Looking for the biaxial strain in the (001) plane that gives SiGeSn2O8 (Pmmm) the wanted volume per atom

At which biaxial strain in the (001) plane does the volume per atom of SiGeSn2O8 (Pmmm) come to 10.58 Å³, give or take 0.02 Å³? We answer this with PET-OMat-S+D3(BJ) runs in UPET. The available settings are limited to -1, -0.5, 0, +0.5 and +1 %, and the answer must be sought among these.

Starting point 0 %, result 10.66 Å³. -1 % is the next setting to try, since the current value is too high and stretching a crystal usually gives it more volume. It comes out at 10.49 Å³. Going by a linear estimate, about -0.47 %. The nearest setting is -0.5 %, giving 10.57 Å³. Close enough to 10.58 Å³, so we're done.

For the record, every run described so far is listed below in the order it was done.

```json
[
  {"strain (%)": 0, "volume per atom (Å³)": 10.66},
  {"strain (%)": -1, "volume per atom (Å³)": 10.49},
  {"strain (%)": -0.5, "volume per atom (Å³)": 10.57}
]
```